Determination of the biaxial strain in the (001) plane at which MgH2 (Pbcn) attains a given effective hole mass

At what biaxial strain in the (001) plane does the effective hole mass of MgH2 (Pbcn) come to 1.292 mₑ? A result within 0.020 mₑ is accepted, and each run is made with PBE in VASP. Only a limited set of settings is available for the calculations, namely -2, -1, 0, +1 and +2 %.

First, the calculation is carried out at 0 %. The result is 1.154 mₑ.

A value below the target is obtained, and a second point is needed to see the trend. At +1 %, the result is 1.057 mₑ.

The linear estimate from the last two runs is about −1.4 %. Since −1 % is the nearest available setting, it is chosen, and it gives 1.283 mₑ.

The target of 1.292 mₑ is thus met within the tolerance, and the search is complete after three runs.